For HfTi4N5 (R-3m), I look for the biaxial strain in the (0001) plane that brings the in-plane stress to 7.472 GPa, with a tolerance of 0.900 GPa. Each run is a PET-OMAD-S calculation in UPET. For this question, I am limited to -2, -1, +1 and +2 %.

I begin at -1 %, which gives -4.423 GPa. My result is too low at this point. Since more stretching needs more tensile stress, the next setting should be +1 %. It gives 4.053 GPa.

If I draw a straight line through the last two results, it meets the target near +1.8 %. I run the closest available setting, +2 %, and obtain 7.793 GPa. The result is close enough to the target, so I end the search after three runs.